### Selection by elastic constant C33 among crystals that contain thallium

Among 11 crystals that contain thallium, one with an elastic constant C33 of 52.8 GPa, within 5.0 GPa, is sought. Candidates are calculated one at a time with PET-MAD-S 1.6 in UPET.

The mean nearest-neighbour distance of each candidate is known from earlier calculations:

| candidate | mean nearest-neighbour distance (Å) |
|---|---|
| CsTiTlBr6 (P3m1) | 2.74 |
| Na2TlBC2 (P-6m2) | 2.24 |
| Tl2CS (R-3m) | 2.61 |
| Tl2BC2 (I4/mmm) | 1.88 |
| KTlBr2 (P-3m1) | 3.32 |
| NaIn2TlC2 (P-6m2) | 2.52 |
| Tl2CuAgTe4 (I-4) | 2.68 |
| LiIn2TlC2 (P-6m2) | 2.23 |
| InTl3C3 (P-6m2) | 2.21 |
| GaTlAs2 (P4/mmm) | 2.76 |
| KIn2TlC2 (P-6m2) | 2.57 |

Earlier results for crystals that contain thallium show that a larger mean nearest-neighbour distance mostly goes with a lower elastic constant C33. This guides the choice among the candidates. The first candidate is Tl2BC2, with an elastic constant C33 of 146.1 GPa. Since the value is too high, the search moves to a larger mean nearest-neighbour distance: Tl2CuAgTe4 (2.68 Å), giving 52.3 GPa. This crystal meets the target 52.8 GPa within the tolerance and ends the search after two runs.